The question was which of 11 crystals that contain molybdenum reaches a density of 8.2 g/cm³ within 0.1 g/cm³, and we answered it by calculating one candidate at a time with PET-MAD-S 1.6+D3(BJ) in UPET. Below, each candidate is shown with its known mean atomic mass.

| candidate | structure | mean atomic mass (u) |
|---|---|---|
| WMoSe4 | Pmma | 99.3 |
| WMo3Se8 | Imm2 | 92.0 |
| WMoSe3S | Pm | 91.5 |
| TaVMo2O11 | R3m | 40.0 |
| MoTeSe | Pmn2_1 | 100.8 |
| Mo2SeS3 | P3m1 | 61.2 |
| WMoTeSe3 | Pmc2_1 | 107.4 |
| Mo2TeSe2S | P2_1/m | 84.9 |
| W3MoS8 | P-6m2 | 75.3 |
| WMoS4 | P-3m1 | 68.0 |
| WMoTe2SeS | P3m1 | 107.7 |

In earlier results for crystals that contain molybdenum, the density was mostly higher where the mean atomic mass was higher. The search uses this as a guide. A first calculation for W3MoS8 yields a density of 7.0 g/cm³. As this falls short of the target, we moved to WMoSe4, a crystal with a higher mean atomic mass (99.3 u), which gives 7.9 g/cm³. The last two results, taken on a straight line, call for a mean atomic mass near 107.3 u, and the best match remaining, WMoTeSe3 with 107.4 u, gives 8.1 g/cm³. With this the target of 8.2 g/cm³ is met within the tolerance, and this crystal is the answer.